Among 15 crystals that contain germanium, I looked for one with a density of 3.4 g/cm³ within 0.2 g/cm³, calculating the density with PET-OMAD-S in UPET 0.3.1 for one candidate at a time. For all candidates the mean atomic mass is available beforehand. I list it in the following table.

\begin{tabular}{lrr}
\hline
candidate & structure & mean atomic mass (u) \\
\hline
Zr2Ti2SiGe & C2/m & 63.15 \\
GeSnS4 & I-4 & 53.26 \\
TiSi2GeN4O2 & P1 & 26.47 \\
Ge3TeSeS & P3m1 & 76.09 \\
TiGe2 & Immm & 64.38 \\
Ni6Pt2Si7Ge & Pm & 63.22 \\
MoGe & WC type & 84.29 \\
SiGe2Sn & R3m & 73.01 \\
CrAg6GeS8 & Pm & 64.27 \\
SrCuPdGe2 & I-4m2 & 80.57 \\
Si3Ge2Sn & P3m1 & 58.04 \\
Zr4AlGe & P-6m2 & 77.42 \\
RuGe & CsCl type & 86.85 \\
Ge3SnSe4 & Cmmm & 81.56 \\
GeSnTe2 & C2/m & 111.63 \\
\hline
\end{tabular}

The choice of candidates was guided by earlier results for crystals that contain germanium, in which a higher mean atomic mass was mostly accompanied by a higher density. My first calculation was for Zr4AlGe, giving 6.6 g/cm³. This is too high, so I turned to a crystal with a lower mean atomic mass: GeSnS4, whose mean atomic mass is 53.26 u. It gave 3.5 g/cm³. This crystal is therefore the one I was looking for.